Exercise: the maximum zone-centre phonon frequency without LO shift of Ba2HfO4 (I4/mmm) as a function of the biaxial strain in the (110) plane

Suppose we need Ba2HfO4 (I4/mmm) with a maximum zone-centre phonon frequency without LO shift of 553 cm⁻¹, within 1 cm⁻¹. Which biaxial strain in the (110) plane achieves this? Calculations with PBEsol in VASP 6.6.1 will tell. Calculations are available only at the following settings: -1, -0.5, 0, +0.5 and +1 %.

To start, we try +1 %, which gives 544 cm⁻¹. Our first choice was an extreme setting, and it produced a value that is too low. Only one side of the range is left to search. Running +0.5 % gives 545 cm⁻¹. The last step helped but did not go far enough. At 0 % the result is 546 cm⁻¹. Continuing in the same direction to −0.5 % gives 553 cm⁻¹. This is within the tolerance, so the search ends.